The aim is to find the biaxial strain in the (001) plane at which the minimum direct gap of CaSiO3 (cubic perovskite) reaches 7.071 eV, within 0.020 eV. Calculations with r2SCANh in VASP 6.6.1 answer this. Runs could be carried out at -2.25, -1.5, -0.75 and 0 % and at no other setting.

Starting at -2.25 %, the calculation returns 7.321 eV. The first run was made at an extreme setting. Its result was too high. This left only the settings on one side as candidates. The next choice was -1.5 %, which gave 7.195 eV. A straight line through the last two runs reaches the target at about -0.76 %. The nearest available setting is -0.75 %, which gives 7.069 eV. This value is within the tolerance. The search ends after three runs.